The aim is to find the biaxial strain in the (010) plane that brings the strain normal to the plane of KScSn2O6 (Pmm2) to −0.4 %, to within 0.1 %. Each run is a calculation with PBE in VASP 6.6.1. Calculations are available only at -1.5, -0.75, +0.75 and +1.5 %.

The first run, at −1.5 %, gives 0.9 %. So far the value is too high. It is known that a crystal that is stretched in a plane usually gets thinner across it, and this points to −0.75 % as the next setting. The calculation there gives 0.4 %.

A straight line through the last two runs reaches the target at about +0.45 %. The nearest available setting is +0.75 %, which gives −0.4 %. The result is within the tolerance, and with that the search is complete after three runs.